The task is to find, among 11 crystals of space group P2/m that contain sulfur, a crystal with a lattice parameter b of 3.8570 Å, to within 0.0100 Å, calculating one candidate at a time with SevenNet-0+D3(BJ) in SevenNet. The table below gives the mean atomic mass, which we already have for each candidate.

```
candidate,mean atomic mass (u)
HfSnSe2S2,87
PtSnS4,74
ZrHfS4,66
HfPtS4,84
ZrHf2TiS8,63
Hf3TiS8,70
HfTiS4,59
In4Se3S3,79
HfSeS,97
ZrSnS4,56
Bi4Te4SeS,146
```

What guides the choice is a trend in earlier results for crystals of space group P2/m that contain sulfur: where the mean atomic mass is higher, the lattice parameter b is mostly larger too.

First up is ZrSnS4, which gives 3.6771 Å.

The value is too low. The next choice is therefore In4Se3S3, which has a higher mean atomic mass of 79 u, and its result is 3.8587 Å.

With that result, close to 3.8570 Å, this crystal is the one the search was looking for.